Matching the minimum optical phonon frequency of CuCl (zinc blende) to a goal through the biaxial strain in the (110) plane

We want to find the biaxial strain in the (110) plane at which CuCl (zinc blende) has a minimum optical phonon frequency of 122.4 cm⁻¹, give or take 2.0 cm⁻¹. To find it, we run PBE calculations in Quantum ESPRESSO 7.5. The available settings are limited to -1.5, -0.75, +0.75 and +1.5 %.

At +0.75 %, the first calculation yields 125.6 cm⁻¹. Since the value is too high and one run shows no direction, we add a run at -1.5 %. It comes out at 134.8 cm⁻¹.

From a straight line through the previous two runs, the estimate is about +1.53 %. The next run is at +1.5 %, as near to it as we can get, giving 117.4 cm⁻¹. The target of 122.4 cm⁻¹ sits between the results for +0.75 % and +1.5 %, two neighbouring settings, but neither comes within the tolerance. The search therefore ends with no setting found. The closer result belongs to +0.75 % at 125.6 cm⁻¹, and a straight line between the two gives about +1.04 % as the point where the target would be met.